To find a crystal with a volume per atom of 12.58 Å³ (tolerance 0.40 Å³) among 11 crystals that contain niobium, we calculated candidates individually with vdW-DF-cx in SIESTA 5.4.2. Known values of the mean atomic mass for all candidates are given in the following table.

| candidate | structure | mean atomic mass (u) |
|---|---|---|
| LiScNbAlO6 | Pm | 26.8 |
| LiNbO2 | P6_3/mmc | 33.0 |
| CsNbO3 | P4mm | 54.8 |
| ZrHf2NbSi4 | Pmmm | 81.7 |
| LiNbO3 | P4mm | 29.6 |
| LiNbO3 | R-3c | 29.6 |
| Nb2Al3Ni | P6_3/mmc | 54.2 |
| NaLiNbS2 | P3m1 | 37.4 |
| NbRhPb | half-Heusler | 134.3 |
| BaNbO3 | cubic perovskite | 55.6 |
| HfTa2Nb2N5 | R-3m | 79.6 |

The choice of the next candidate was based on earlier results for crystals that contain niobium, in which a higher mean atomic mass mostly accompanies a larger volume per atom.

1. For NaLiNbS2, the first candidate, the calculated volume per atom is 19.57 Å³.
2. With the value above the target, we turned to LiScNbAlO6, whose mean atomic mass is lower at 26.8 u, giving 12.35 Å³.

With this result within the tolerance, the crystal meets the target of 12.58 Å³, and no further candidates were examined.